**Finding a wanted band gap among crystals of space group Imma**

The task is to identify, from 11 crystals of space group Imma, a crystal whose band gap equals 3.91 eV within 0.20 eV. I proceed candidate by candidate, calculating the band gap with LDA (VWN) in FLEUR. I did not relax the structures with the method used for the properties but beforehand, with PBEsol. The following table shows the mean atomic mass for each candidate, known in advance.

| candidate | mean atomic mass (u) |
|---|---|
| YAlO3 | 32.8 |
| WMo | 139.9 |
| AlGaH6 | 12.8 |
| K2Mg2SbAs | 53.9 |
| LaAlO3 | 42.8 |
| ZnInPt | 125.1 |
| ZnCdSnO4 | 51.5 |
| Ge2SiN4 | 32.8 |
| ZrHfSi2S2 | 65.0 |
| ZrWMo | 123.7 |
| SrHfO3 | 62.8 |

For crystals of space group Imma, previous results indicate that the band gap is mostly smaller when the mean atomic mass is higher. This tells me which candidate to take next. I began with WMo, for which the band gap comes out as 0.00 eV. Since the value falls short of the target, the next candidate should have a lower mean atomic mass. I chose LaAlO3 (42.8 u) and obtained 3.74 eV. With this, I have found the crystal sought. The search took two runs.